HfZnF6 (Fm-3m): setting the band gap by biaxial strain in the (110) plane

Calculations with PBE, run in GPAW, are used to find the biaxial strain in the (110) plane at which HfZnF6 (Fm-3m) has a band gap of 6.102 eV to within 0.007 eV. The choice of setting is confined to -3.6, -2.4, -1.2 and 0 %.

Starting at 0 % gives 6.140 eV.
The search began at one end of the range, where the value came out too high. Moving to the only side left, -2.4 % gives 6.058 eV.
By a linear estimate the target lies at about -1.1 %. The nearest setting is -1.2 %, and it returns 6.104 eV.
The result is close enough to the target, and no further runs are needed.